At which biaxial strain in the (001) plane does the minimum direct gap of Si3Ge2O10 (C2) come to 4.63 eV, within 0.01 eV? Runs with PBEsol+D3 in SIESTA were made to find out. Relaxation of the structures had been done with PBE, ahead of the calculations listed here. Runs were possible only at the following settings: -0.5, 0, +0.5 and +1 %.

A first run at +0.5 % gave 4.51 eV.
Too low so far. One run alone could not show the direction, and a second was made at +1 %, with 4.44 eV.
A linear estimate from the last two runs put the target at about −0.36 %. The run was made at −0.5 %, the nearest available, and gave 4.63 eV.
That met the target of 4.63 eV within the tolerance, so the search stopped.